Search over pressure for a target density of TiSi2GeO8 (P3m1)

Runs with PBEsol in Quantum ESPRESSO 7.5 were carried out on TiSi2GeO8 (P3m1) to find the pressure that gives a density of 2.309 g/cm³, within 0.010 g/cm³. The choice of setting is confined to 0, 5, 10, 15 and 20 GPa, as runs cannot be performed anywhere else.

A first run was made at 0 GPa, giving 2.147 g/cm³. The value obtained so far is too low. Since pressure raises the density, the next run is made with 5 GPa, which gives 2.231 g/cm³.

A straight line through the last two runs reaches the target at about 9.6 GPa. The nearest available setting, 10 GPa, was run next and gave 2.307 g/cm³. As the target is reached within the tolerance, the search is stopped. Three runs were made in all.